For Co3Pd (Pmm2), the share of Co replaced by Cu is adjusted until the calculated density of states near the Fermi level lies within 0.005 states/eV per atom of 1.046 states/eV per atom. All runs use LDA in the unnamed code. Calculations are available only at the following settings: 0, 4.17, 8.33 and 16.67 %.

The search begins at 4.17 %, where the value obtained is 0.947 states/eV per atom. Since the result lies below the target and one run fixes no direction, a further run is made at 0 %. It yields 0.939 states/eV per atom. Because the last step increased the distance to the target, the next run is made on the other side, at 8.33 %. It yields 0.975 states/eV per atom. Since the value approached the target without reaching it, the setting is moved further, to 16.67 %, giving 1.048 states/eV per atom. With this result the target of 1.046 states/eV per atom is reached within the tolerance, and the search stops.